Target: a minimum optical phonon frequency of 63 cm⁻¹ for AlAs (wurtzite), within 1 cm⁻¹, reached by adjusting the biaxial strain in the (10-10) plane. Method: AM05, in SIESTA. The possible settings for a run are limited to -3, -2, -1 and 0 %, so the answer has to be found among these values.

The first run, at 0 %, gives 70 cm⁻¹.
The value obtained at the extreme setting used first is too high. This leaves only the settings on one side to be examined, beginning with −2 %, for which the calculation gives 63 cm⁻¹.
The result lies close enough to the target of 63 cm⁻¹, and the search stops after two runs.